Finding the biaxial strain in the (11-20) plane that gives Mg4Ta2O9 (P-3c1) a chosen density

The task here is to find the biaxial strain in the (11-20) plane that brings the density of Mg4Ta2O9 (P-3c1) to 6.044 g/cm³, with a tolerance of 0.010 g/cm³. The answer comes from calculations with PBEsol using VASP 6.6.1. Calculations are available only at the following settings: 0, +1, +2 and +3 %.

A first run at 0 % yields 6.201 g/cm³. The value so far is too high. Since stretching a crystal usually lowers its density, the next setting should lie on the side this indicates, so we try +1 %. It gives 6.123 g/cm³. Taking the last two runs and joining them with a straight line, we expect the target at roughly +2.0 %. The closest available setting, +2 %, gives 6.047 g/cm³. The result lies within the tolerance, so no further runs are needed.